Task: find the pressure at which Ta2O5 (Pmm2) has a lattice parameter c of 6.1268 Å ± 0.0050 Å, using PET-OMat-S in UPET 0.3.1. Runs can be done only at 0, 5, 10 and 20 GPa.

The run at 0 GPa comes first and returns 6.2284 Å. The current result is too high. Because pressure usually shortens the lattice parameters, the step goes to 5 GPa. It gives 6.2020 Å. A straight line through the last two runs reaches the target near 19.2 GPa. The nearest available setting is 20 GPa, which gives 6.1291 Å. That meets the target 6.1268 Å within the tolerance. Search complete after three runs.